Which pressure brings the maximum zone-centre phonon frequency without LO shift of GeC (P3m1) to 884.6 cm⁻¹, within 4.0 cm⁻¹? Calculations with r2SCAN in GPAW can answer this. Runs are possible at 0, 5, 10 and 20 GPa and at no other settings.

At 10 GPa, the calculation gives 846.2 cm⁻¹. This falls short of the target. To find out which direction raises it, a second run at 20 GPa was made, giving 886.2 cm⁻¹. This agrees with 884.6 cm⁻¹ within the tolerance, so no further runs are needed.